Matching a desired band gap within a set of crystals that contain fluorine

Suppose we need a crystal with a band gap of 6.9 eV, within 0.1 eV, from a set of 11 crystals that contain fluorine. Calculations with LDA+U in SIESTA are done for one candidate after another.

The mean atomic mass of each candidate is already known and is listed below.

| candidate | structure | mean atomic mass (u) |
|---|---|---|
| VZnF5 | C2/c | 30.2 |
| MgV2ZnF10 | C2 | 27.3 |
| BaAgSF | P4/nmm | 74.1 |
| ZnF2 | rutile | 34.5 |
| FeF2 | rutile | 31.3 |
| MgVF5 | C2/c | 24.3 |
| BaCuSF | P4/nmm | 63.0 |
| NiF2 | rutile | 32.2 |
| Ti2BrN2F | Pmm2 | 37.1 |
| MnF2 | rutile | 31.0 |
| MgF2 | rutile | 20.8 |

For crystals that contain fluorine, a higher mean atomic mass mostly goes with a smaller band gap, as earlier results show. We use this to choose among the candidates. For BaCuSF, the first candidate, the result is 1.9 eV. This is too low, so we turn to a crystal with a lower mean atomic mass: MgF2, with 20.8 u. It gives 6.8 eV. That settles the search: this crystal is the one that was looked for.